In this section I look among 12 films that contain phosphorus for one whose electron affinity is 3.148 eV, to within 0.050 eV. Each candidate was calculated in turn with HSE06@PBE, using GPAW. The crystal structures used here had previously been relaxed with PBEsol.

The following table summarises the band gap of each candidate, taken from calculations carried out earlier.

\begin{tabular}{lrrr}
\hline
candidate & crystal structure & film & band gap (eV) \\
\hline
AlP(11-20) & wurtzite & 5.8 Å & 2.027 \\
Zn2PI(11-20) & R3m & 8.1 Å & 2.856 \\
Al4GaP5(100) & I-4 & 13.0 Å & 1.449 \\
Al2SbP(11-20) & P3m1 & 6.1 Å & 1.073 \\
GaAlP2(100) & Pmn2\_1 & 5.8 Å & 1.854 \\
B3AsP2(110) & – & 10 Å, As at the surface & 1.280 \\
Al2InAsP2(100) & Imm2 & 6.0 Å & 1.119 \\
K4ZnP2(11-20) & R-3m & 13.9 Å & 1.130 \\
Al2GaAsP2(010) & Imm2 & 11.7 Å & 1.693 \\
GaP(11-20) & wurtzite & 15.3 Å & 2.078 \\
Ga4SbAsP2(010) & Cm & 8.0 Å & 1.565 \\
Ga3AsP2(11-20) & P3m1 & 7.8 Å & 1.769 \\
\hline
\end{tabular}

Earlier results for films that contain phosphorus show that those with a larger band gap mostly have a smaller electron affinity. I use this to guide the choice of the next candidate.

For AlP(11-20), the first candidate, I obtain 4.226 eV.

Since the value exceeds the target, the next candidate should have a larger band gap. I chose Zn2PI(11-20) (2.856 eV) and obtained 3.152 eV.

I thus arrive at Zn2PI(11-20), whose value of 3.152 eV meets the target of 3.148 eV.